## Solution: choosing the strain along [1-100] under uniaxial stress that gives Ta2N (P-31m) its wanted transverse strain

Question: which strain along [1-100] under uniaxial stress gives Ta2N (P-31m) a transverse strain of 0.76 %, within 0.07 %? It is answered by runs with r2SCAN in the unnamed code. At settings other than -2.4, -1.2, +1.2 and +2.4 %, no runs are possible.

Run one is made at -1.2 % and gives 0.36 %.
Next step: -2.4 %, chosen because the value is too low and a crystal that is stretched in one direction usually shrinks across it. This run gives 0.74 %.
Since this lies within the tolerance of the target value, no further runs are needed.